Goal: find, among 13 crystals that contain silicon, a crystal whose effective electron mass is within 0.010 mₑ of 0.334 mₑ. The effective electron mass of each candidate is calculated separately with OFR2 in VASP.

Earlier calculations give the band gap of each candidate, listed below.

\begin{tabular}{lr}
\hline
candidate & band gap (eV) \\
\hline
Be2SiGeP4 (I-4) & 0.945 \\
CdSiP2 (I-42d) & 1.419 \\
NbCoSi (half-Heusler) & 0.956 \\
Hf2SiGeO8 (I-4m2) & 4.950 \\
Be2SiGeAs4 (I-4) & 0.725 \\
Be2SiGeAs2P2 (P1) & 0.791 \\
Cu2HgSiS4 (I-42m) & 0.508 \\
Zn2SiSnO6 (R3) & 2.131 \\
SnSiO4 (P4\_122) & 2.707 \\
Nb4Co4Si3Ge (P-43m) & 0.962 \\
Nb4Co4SiGe3 (P-43m) & 1.139 \\
Nb2Co2SiGe (P-4m2) & 1.040 \\
HfZn2SiO6 (R3) & 3.554 \\
\hline
\end{tabular}

Among crystals that contain silicon, a larger band gap has mostly gone with a larger effective electron mass in earlier results, and the search uses this as a guide. Candidate 1, Be2SiGeAs4, yields 0.316 mₑ. Since the value is below the target, the next candidate has a larger band gap: Be2SiGeP4 at 0.945 eV, giving 0.339 mₑ. With this result the crystal in question is found, after two runs.